We look for the biaxial strain in the (10-10) plane that brings the minimum optical phonon frequency of BaSi2 (CdI2 type) to 133 cm⁻¹, with a tolerance of 1 cm⁻¹. The calculations use HSE06 as implemented in the unnamed plane-wave code. Runs are only possible at the following settings: -1.5, -0.75, 0, +0.75 and +1.5 %.

The search begins at 0 %, with a result of 140 cm⁻¹. The value is above the target. One run alone cannot tell us the direction, so we try −0.75 % next and obtain 143 cm⁻¹. A straight line through the last two runs reaches the target at about +1.75 %. The nearest available setting is +1.5 %, which gives 133 cm⁻¹. With the result inside the tolerance around the target of 133 cm⁻¹, the search is complete.